### Strain along the line at right angles to a shortest lattice vector under uniaxial stress as a means of setting the band gap of WMoSe4 (single layer)

Calculations with HSE06 in VASP 6.6.1 are used to locate the strain along the line at right angles to a shortest lattice vector under uniaxial stress at which the band gap of WMoSe4 (single layer) reaches 1.98 eV to within 0.01 eV. The crystal structures had been relaxed with PBEsol before these calculations. Runs are limited to 0, +1.2, +2.4 and +3.6 %, and no intermediate settings are available.

A first calculation is made at 0 % and gives 2.09 eV. A value that is too high at the outermost setting leaves only one direction for the search. The next run therefore used +1.2 %, and the value obtained was 2.04 eV. From the last two runs, a linear estimate puts the target at roughly +2.6 %. The run at +2.4 %, the nearest available setting, gives 1.98 eV. The result is within the tolerance of the target value, so no further runs are needed.